Calculations with r2SCAN in VASP are used to locate the biaxial strain in the (0001) plane at which the minimum direct gap of Sn3N4 (P6_3/m) equals 0.713 eV to within 0.010 eV. Runs are available only at -3, -2, -1 and 0 %.

We begin at 0 % and obtain 0.542 eV. A run at one limit of the range gave a value that is too low. The search can only move inward from there. Next comes −1 %, with a result of 0.634 eV. From the last two runs, a straight line places the target at roughly −1.9 %, so the nearest available setting, −2 %, is run next and gives 0.708 eV. The result matches the target of 0.713 eV within the tolerance, so the search stops after three runs.